# Determination of the biaxial strain in the (001) plane that gives Ba2HfTiO6 (P4/mmm) a specified volume per atom

This memo describes a search for the biaxial strain in the (001) plane at which Ba2HfTiO6 (P4/mmm) has a volume per atom of 13.34 Å³, with a tolerance of 0.03 Å³. The calculations use PET-OMAD-S in UPET. Calculations are available only at the following settings: -1.5, -0.75, 0, +0.75 and +1.5 %.

The search begins at 0 %, which gives 13.47 Å³. With the result too high, the next setting is chosen on the side indicated by physics: stretching a crystal usually gives it more volume. The run at -1.5 % returns 13.19 Å³. Using a linear estimate from the last two runs, the target lies at about -0.70 %. The nearest available setting, -0.75 %, gives 13.33 Å³. The result agrees with the target of 13.34 Å³ within the tolerance, so no further runs are needed.